Here we search for the share of Cu replaced by Ni at which the mean nearest-neighbour distance of ZnCu (P4/mmm) equals 2.5301 Å to within 0.0030 Å, using PBEsol in VASP 6.6.1. We can only run the calculation at 0, 25, 50, 75 and 100 %.

The starting point is 75 %, with a result of 2.5128 Å.

Too low so far. Since one run gives no direction, we add a run at 50 % and get 2.5289 Å.

That falls within the tolerance, which finishes the search after two runs.